**Finding the pressure that gives Mg2GeSnO6 (R3) a chosen band gap**

For Mg2GeSnO6 (R3), we look for the pressure at which the band gap equals 6.021 eV within 0.020 eV. Each run uses PBE0@PBE in GPAW. The geometries rest on PBEsol, with which we relax each crystal before the calculations reported here. Our calculations admit no settings other than 0, 2, 4 and 8 GPa.

We begin at 0 GPa and obtain 5.675 eV.
With the first run at the outermost setting and its value too low, all remaining settings lie on a single side. The calculation therefore continues with 2 GPa, which yields 5.769 eV.
From a linear estimate through the last two points, the target lies at about 7.4 GPa. At 8 GPa, the closest available setting, the calculation gives 6.019 eV.
Here the result reaches the target of 6.021 eV within the tolerance, and the search ends.